### Screening crystals of two elements for a given minimum direct gap

Which of the 17 crystals of two elements has a minimum direct gap of 4.06 eV, to within 0.10 eV? Calculations with r2SCAN in the unnamed code answer this, taking one candidate at a time.

The formation energy of each candidate is known from earlier calculations and is listed below.

| candidate | structure | formation energy (eV/atom) |
|---|---|---|
| ZnO | wurtzite | −1.6330 |
| AlSb | P4_2/mnm | −0.1924 |
| SnS2 | Fd-3m | −0.5150 |
| Ge3N4 | P31c | −0.1634 |
| Rb3Bi | Fm-3m | −0.4679 |
| Ta2O5 | Cmmm | −3.0741 |
| HgP4 | P2_1/c | 0.0144 |
| Ga4C3 | R-3m | 0.4126 |
| Ta2O5 | Pbam | −2.9746 |
| TiO2 | P3_121 | −3.1936 |
| RbF | rock salt | −2.8765 |
| TiO2 | C2/m | −3.3304 |
| HfO2 | fluorite | −3.7209 |
| ThO2 | Pnma | −4.0659 |
| La2O3 | P-3m1 | −3.6855 |
| Si11Ge | R3 | 0.0158 |
| ZrO2 | P2_1/c | −3.7473 |

Among crystals of two elements, a higher formation energy has in earlier results mostly gone with a smaller minimum direct gap. The choice of candidates follows this rule.

1. Calculation begins with Rb3Bi, which gives 0.68 eV.
2. The value is below the target, which calls for a lower formation energy. ThO2, at −4.0659 eV/atom, gives 4.02 eV.

With 4.02 eV, ThO2 meets the target of 4.06 eV after two runs.